At which pressure does the lattice parameter a of FeC5O5 (C2/c) reach 11.20 Å, within 0.04 Å? I answer this with r2SCAN+D3(BJ) calculations in the unnamed plane-wave code. Calculations can be run at 0, 1.5, 3 and 6 GPa, but not at values in between or beyond these.

I start at 0 GPa, which gives 11.52 Å.
So far the result has been too high. Pressure usually shortens the lattice parameters, which is why I chose 3 GPa for the next run. The result was 10.97 Å.
A straight line through the last two runs reaches the target at about 1.7 GPa. The nearest available setting is 1.5 GPa, which gives 11.17 Å.
The value is within the tolerance, which completes the search in three runs.